Calculations with HSE06 in VASP were used to locate the strain along [001] under uniaxial stress at which the minimum direct gap of Ba2ZrTiO6 (Pmm2) came to 4.285 eV, within 0.006 eV. The calculations were carried out on structures relaxed with r2SCAN. Only the settings -0.75, 0, +0.75 and +1.5 % were available for the calculations.

We started at +1.5 % and obtained 4.335 eV. An extreme setting was used first, and its result was too high. This left settings on one side only. Of these, 0 % was calculated next, with a result of 4.270 eV.

The results at 0 % and +1.5 % bracketed the target. A run at +0.75 %, within this interval, gave 4.302 eV. No setting satisfied the tolerance. The target of 4.285 eV fell between the results for 0 % and +0.75 %, which are neighbours among the available settings. 0 % gave the nearest value, 4.270 eV. A straight-line interpolation between the two results reached the target at about +0.35 %.

The runs were performed in the sequence given in the following table.

| strain (%) | minimum direct gap (eV) |
|---|---|
| 1.5 | 4.335 |
| 0 | 4.270 |
| 0.75 | 4.302 |